Finding the strain along [0001] under uniaxial stress that gives MnTe (NiAs type) a chosen mean nearest-neighbour distance

We seek the strain along [0001] under uniaxial stress at which MnTe (NiAs type) has a mean nearest-neighbour distance of 2.8454 Å, to within 0.0008 Å, and we use PBE in GPAW 26.7.0 to find it. The setting must come from the list -4.5, -3, -1.5 and 0 %, as these are the only values at which a run is possible.

A first calculation at 0 % returns 2.8516 Å. The value so far is too high. Since stretching a crystal usually moves its atoms apart, the next run moves to −1.5 %, which gives 2.8471 Å. The last change points the right way without reaching the target, so we push on to −4.5 %. There we find 2.8395 Å. The results at −4.5 % and −1.5 % bracket the target. We therefore calculate at −3 %, between them, and find 2.8431 Å. No available setting meets the target of 2.8454 Å. It lies between the results for the neighbouring settings −3 % and −1.5 %, but both miss the tolerance. The search reports −1.5 % as the closest, with 2.8471 Å, and a linear interpolation places the target at about −2.1 %.